Finding a crystal with a required lattice thermal conductivity at 300 K among crystals of space group I-4m2

In this example we ask which of 11 crystals of space group I-4m2 has a lattice thermal conductivity at 300 K of 23.39 W/(m K), within 2.00 W/(m K). The lattice thermal conductivity at 300 K is calculated for one candidate at a time, using PBEsol in VASP.

Before we begin, we collect the known values of mean atomic mass for all candidates in a table.

```
candidate	mean atomic mass (u)
MgCd2Te3	105.32
AlIn2N3	49.77
TiSiO4	23.32
Al2InSb2As	81.20
ZnCd2S3	64.40
TiGeO4	30.75
Sc2InN3	41.13
In3AsP2	80.22
Ga5In3Sb8	104.20
Si2Ge	42.93
Ga3In2As5	81.34
```

It helps to know a trend seen in earlier results for crystals of space group I-4m2: a higher mean atomic mass usually comes with a lower lattice thermal conductivity at 300 K. We rely on this trend when picking candidates.

1. Our starting candidate is Ga5In3Sb8, whose lattice thermal conductivity at 300 K is found to be 10.93 W/(m K).
2. We are below the target, so we look for a lower mean atomic mass. The choice falls on Ga3In2As5, with 81.34 u, which gives 14.75 W/(m K).
3. From a straight line through the last two results we estimate a mean atomic mass of about 29.64 u. The best match among the remaining crystals is TiGeO4 (30.75 u), for which we find 20.58 W/(m K).
4. Since the value is too low, the next candidate should have a lower mean atomic mass. We take TiSiO4 (23.32 u) and find 23.55 W/(m K).

Its value matches the target of 23.39 W/(m K) within the tolerance, so this crystal is the one we sought.